Finding the pressure for a target band gap in AlBN2 (P-6m2)

This search concerns AlBN2 (P-6m2) and its band gap. The target is 2.14 eV, with a tolerance of 0.02 eV. The setting to vary is the pressure, and the runs use PW91 in PySCF 2.15.1. Before these calculations, the structures were relaxed with another method. That method was rVV10. Calculations are available only at 0, 2, 4 and 6 GPa.

The first run is at 0 GPa. It gives 2.30 eV.

With the starting setting at the edge of what is available and its result above the target, the search can only proceed in one direction. It moves to 4 GPa, where the calculation returns 2.02 eV.

Drawing a straight line through the last two results gives about 2.3 GPa for the target. The nearest setting available is 2 GPa. It yields 2.15 eV.

This value is close enough to 2.14 eV. The search ends after three runs.